The aim is to find the strain along [100] under uniaxial stress at which the volume per atom of K2SnBr6 (P4/mnc) reaches 36.61 Å³, within 0.02 Å³, using MACE-MPA-0 calculations in MACE. For now, the runs are limited to the settings -1, 0, +1 and +2 %.

Starting at 0 %, the calculation gives 36.31 Å³. The value so far is too low. Because stretching a crystal usually gives it more volume, the next run uses +2 %, which gives 36.61 Å³. Being within the tolerance, this result concludes the search.